### Selecting from crystals that contain oxygen by elastic constant C33

The workflow calculates the elastic constant C33 of 14 crystals that contain oxygen, one at a time. It stops when a result lies within 10.0 GPa of 163.6 GPa. The calculations use MACE-MPA-0 in MACE.

For each candidate, the volume per atom is already known from earlier calculations. The table shows these values.

| candidate | volume per atom (Å³) |
|---|---|
| NdGdV2O6 (P4/mmm) | 12.11 |
| ScInO3 (P3m1) | 12.21 |
| LaAl2BO6 (R32) | 10.32 |
| KNa2CuO2 (I4mm) | 17.61 |
| Mg2HfTiO6 (R3) | 11.21 |
| Bi2TeO6 (R-3) | 16.43 |
| Mg4CdO5 (I4/m) | 10.52 |
| Zr2HfNbO8 (I-4) | 11.51 |
| Mg2GaIn3O8 (R-3m) | 12.57 |
| Na2TiMoO6 (P4/mmm) | 11.97 |
| Li2ZrWO6 (P4/m) | 12.23 |
| Na3Ag3I2O2 (P-4m2) | 20.53 |
| CaLu2CrO6 (R-3) | 12.80 |
| Zn2SeO (P3m1) | 17.70 |

Earlier results for crystals that contain oxygen show that those with a larger volume per atom mostly have a lower elastic constant C33. This guides the choice of candidates. The search begins with Mg4CdO5, which gives an elastic constant C33 of 233.7 GPa. The result lies above the target. The search moves to a larger volume per atom. The next candidate is Mg2GaIn3O8, with 12.57 Å³. It yields 237.7 GPa. Mg2GaIn3O8 breaks the expected tendency. Its result is further from the target than before. The volume per atom is therefore not the only factor. Since the value is too high, the next crystal needs a larger volume per atom. Bi2TeO6 has a volume per atom of 16.43 Å³. Its calculated value is 75.7 GPa. The target is higher than this result. The next choice is CaLu2CrO6, whose volume per atom is smaller, at 12.80 Å³. It gives 167.8 GPa. This crystal is the one that was looked for. The search ends here.